Which of 12 crystals of three elements has a maximum atomic spin moment of 4.6 μB, within 0.2 μB? I calculate the maximum atomic spin moment with PBE+U in GPAW 26.7.0, one candidate at a time. The crystal structures used here had already been relaxed with PBEsol. The table shows the density of states near the Fermi level of the candidates, taken from earlier calculations.

\begin{tabular}{lrr}
\hline
candidate & structure & DOS within 0.2 eV of the Fermi level (states/eV per atom) \\
\hline
BaFeO3 & P6\_3/mmc & 0.8 \\
TiNbO4 & I-4m2 & 0.6 \\
Ni2NF & R3m & 0.4 \\
MnZnO2 & P3m1 & 0.0 \\
LaFeO3 & cubic perovskite & 0.1 \\
SrCoO3 & cubic perovskite & 0.5 \\
TlCuF4 & R-3m & 0.6 \\
NbVO4 & Cmmm & 0.3 \\
BeCu3O4 & P3m1 & 0.7 \\
CaCoO3 & cubic perovskite & 0.6 \\
FeNi2O3 & P-3m1 & 0.2 \\
VGaSe4 & Cmmm & 0.5 \\
\hline
\end{tabular}

Among crystals of three elements, a higher density of states near the Fermi level mostly goes with a smaller maximum atomic spin moment, as earlier results show. This tells me which candidate to try.

First I calculate FeNi2O3, which gives 3.7 μB.

The result lies below the target. Next I take LaFeO3, with a lower density of states near the Fermi level of 0.1 states/eV per atom, and obtain 4.2 μB.

Fitting a straight line through the two latest results, I estimate a density of states near the Fermi level of about 0.0 states/eV per atom. No remaining crystal is closer than MnZnO2, with 0.0 states/eV per atom, which gives 4.5 μB.

This crystal meets the requirement, so no further candidates need to be checked.